Which of these 9 crystals of three elements has a transverse speed of sound of 5.9 km/s? We accept anything within 0.2 km/s and check candidates one by one with PET-OMat-S calculations in UPET 0.3.1. Here is the mean atomic mass of each candidate, known before the search starts.

| candidate | mean atomic mass (u) |
|---|---|
| HfTiTe2 (P-62m) | 120 |
| Al3Co2Ag (P2/m) | 51 |
| CdCuSb (half-Heusler) | 99 |
| Si5SnC6 (R3) | 28 |
| Ti5Al10Rh (P4mm) | 38 |
| MgMnTe2 (P-3m1) | 84 |
| TaNbC2 (Pmm2) | 74 |
| GePb3C2 (Cm) | 120 |
| La2In8Co (P4/mmm) | 114 |

We can use a trend from earlier results: among crystals of three elements, when the mean atomic mass goes up, the transverse speed of sound mostly goes down. So when the transverse speed of sound should be lower, we pick a candidate whose mean atomic mass is higher.

First up is TaNbC2, with a transverse speed of sound of 3.1 km/s. As the result falls short of the target, Si5SnC6, with a lower mean atomic mass of 28 u, is calculated next and gives 6.3 km/s. If we draw a straight line through the last two points, the target sits near a mean atomic mass of 34 u. The nearest remaining candidate is Ti5Al10Rh, at 38 u, which gives 4.1 km/s. One thing to write down before we move on: this search finished without a hit. The rule we searched by and the numbers so far both point to a mean atomic mass between 28 u and 38 u, yet none of the candidates left untried has one in that range. Of everything we ran, Si5SnC6 came closest, at 6.3 km/s.